A density of 6.849 g/cm³, to within 0.400 g/cm³, is sought among 12 crystals of space group I4/mmm. Each candidate in turn is calculated with r2SCAN in VASP.

The mean atomic mass of each candidate is already known and is listed below.

\begin{tabular}{lr}
\hline
candidate & mean atomic mass (u) \\
\hline
KNi2Se2 & 62.89 \\
W & 183.84 \\
Cs2Sn2BrCl5 & 76.04 \\
Mn2Al & 45.62 \\
Al3Ni4 & 45.10 \\
CaAg3 & 90.92 \\
AlCuPt2 & 120.17 \\
AgTe2Se & 110.51 \\
ZrV2Si2 & 49.86 \\
TiAl2 & 33.94 \\
In2TeS2 & 84.27 \\
Zr2Au & 126.47 \\
\hline
\end{tabular}

In earlier results for crystals of space group I4/mmm, a higher density was mostly found where the mean atomic mass was higher. This relation, limited to crystals of space group I4/mmm, is used to select candidates. Beginning with AlCuPt2, the result is 14.488 g/cm³. The value is too high. A crystal with a lower mean atomic mass is taken next, Mn2Al (45.62 u), and gives 6.711 g/cm³. The crystal sought has therefore been found, after two runs.